A search was made for the share of Ge replaced by Si at which the formation energy of Ni2PdPtGe4 (Pm) equals -0.614 eV/atom to within 0.010 eV/atom, using PBEsol as implemented in SIESTA 5.4.2. Only the settings 0, 25, 50, 75 and 100 % can be examined, as the runs are restricted to these values.

A first run at 75 % produces -0.552 eV/atom.

This is too high, and a single run does not show in which direction to move, so a second calculation is made at 100 %. It gives -0.610 eV/atom. This lies within the tolerance, and the search ended there.